Among 12 crystals of space group R3m that contain phosphorus, we look for one whose density comes to 5.055 g/cm³, with a tolerance of 0.080 g/cm³. We compute the density candidate by candidate, using MACE-MPA-0 in MACE.

For every candidate, the mean atomic mass is already known. The table shows these values.

| candidate | mean atomic mass (u) |
|---|---|
| In5Sb2As2P | 99.8 |
| GaIn6P7 | 69.7 |
| GaB3SbP3 | 39.6 |
| BeGeAsP | 46.9 |
| Al2Ga3Bi2P3 | 77.4 |
| Ca3BiPO8 | 37.6 |
| AlB3P2N2 | 18.7 |
| Al4Ga4As3PN4 | 43.7 |
| Al2Ga2AsP3 | 45.2 |
| CdSnAsP | 84.3 |
| In4Sb2PN | 93.5 |
| V2MnCoP2 | 46.3 |

To choose the next candidate, I rely on earlier results for crystals of space group R3m that contain phosphorus: those with a higher mean atomic mass mostly have a higher density.

Our first calculation treats In4Sb2PN and gives a density of 5.568 g/cm³.

This is above the target, so we pick a crystal with a lower mean atomic mass next: Al2Ga3Bi2P3, with a mean atomic mass of 77.4 u. It gives 5.042 g/cm³.

The search stops here, after two runs, because this crystal meets the target closely enough.